Calculations with GFN1-xTB, performed in tblite 0.8.0, are used to determine the biaxial strain in the (0001) plane at which Al2AsP (R-3m) attains a volume per atom of 16.950 Å³, to within 0.020 Å³. The set of settings at which calculations were possible is limited to -1, 0, +1 and +2 %.

At 0 %, the initial run yields 16.795 Å³. At this stage the result is too low. It is known that stretching a crystal usually gives it more volume, and the search therefore moves to +1 %. This setting gives 16.959 Å³. This meets the target: at +1 %, the value is 16.959 Å³.